Searching crystals of space group R-3m for a target shear modulus

Which of 15 crystals of space group R-3m has a shear modulus of 38.20 GPa, within 4.00 GPa? The shear modulus is calculated with PET-OMAD-S in UPET, one candidate at a time.

Here are the volumes per atom of all candidates, taken from earlier calculations.

```
candidate	volume per atom (Å³)
K5Br2Cl3	32.23
Ca2AsCl	25.64
Ag2Bi	21.46
Nb5C2N3	10.77
NaLuS2	21.23
La2PN	22.24
ScAlBi2	25.96
CsYSe2	31.15
Sn2SeS3	23.66
ScAl2BiN4	10.90
LuTlTe2	31.76
Zr3Hf4N7	11.55
BaSiF6	13.03
Al4AuPd	17.52
CsBiS2	29.57
```

In previous results for crystals of space group R-3m, the shear modulus is mostly lower when the volume per atom is larger. That trend guides which candidate to try. The search begins with CsYSe2, whose shear modulus is 23.51 GPa. That is below the target, so the next candidate has a smaller volume per atom: ScAlBi2, at 25.96 Å³. It gives 21.57 GPa. The calculation for ScAlBi2 moved away from the target. The volume per atom does not decide everything, and the search continues from here. Since the value lies below the target, we take La2PN, whose volume per atom is smaller at 22.24 Å³. Its result is 27.70 GPa. From the last two results, a straight line meets the target at a volume per atom of roughly 15.87 Å³. Among those left, Al4AuPd is nearest with 17.52 Å³, and its result is 37.66 GPa. That is within tolerance: Al4AuPd gives 37.66 GPa. The search is finished after four runs.